## Crystals that contain tantalum: a search by maximum zone-centre phonon frequency without LO shift

In this exercise I search 15 crystals that contain tantalum for a maximum zone-centre phonon frequency without LO shift of 352 cm⁻¹, within 20 cm⁻¹, calculating one candidate at a time with MACE-MPA-0 in MACE. Earlier calculations give the mean nearest-neighbour distance for each candidate, as listed here.

| candidate | mean nearest-neighbour distance (Å) |
|---|---|
| TaAl12 (Im-3) | 2.75 |
| TaVSe5 (I4mm) | 2.38 |
| Ta2WMoN4 (Pmm2) | 2.19 |
| TaCo3Ir3Mo (Amm2) | 2.59 |
| TaVSi2 (R-3m) | 2.43 |
| Ta2Nb3C5 (Immm) | 2.24 |
| TaVBe2C2 (P-6m2) | 1.95 |
| TaNbTe8 (P422) | 2.89 |
| Li2TaNbS6 (Pmc2_1) | 2.41 |
| KTaBi2O6 (P4mm) | 2.20 |
| TaW3C2N2 (Pmm2) | 2.18 |
| RbLiTa2O6 (R32) | 2.13 |
| HfTa (P4/mmm) | 2.94 |
| Hf2Ta3CrC6 (Cm) | 2.19 |
| Zr3Ti4TaSi8 (Pmm2) | 2.62 |

In earlier results for crystals that contain tantalum, the mean nearest-neighbour distance and the maximum zone-centre phonon frequency without LO shift mostly move in opposite directions: a larger mean nearest-neighbour distance usually means a lower maximum zone-centre phonon frequency without LO shift. I let this guide the search.

For Ta2Nb3C5, the first candidate, I get a maximum zone-centre phonon frequency without LO shift of 620 cm⁻¹.

Since the value is too high, I move to TaCo3Ir3Mo, whose mean nearest-neighbour distance is larger at 2.59 Å. The result is 210 cm⁻¹.

The last two results, joined by a straight line, point to a mean nearest-neighbour distance of about 2.47 Å. I pick TaVSi2, the nearest remaining candidate with 2.43 Å, which gives 342 cm⁻¹.

So this crystal is the one I wanted, and I stop here.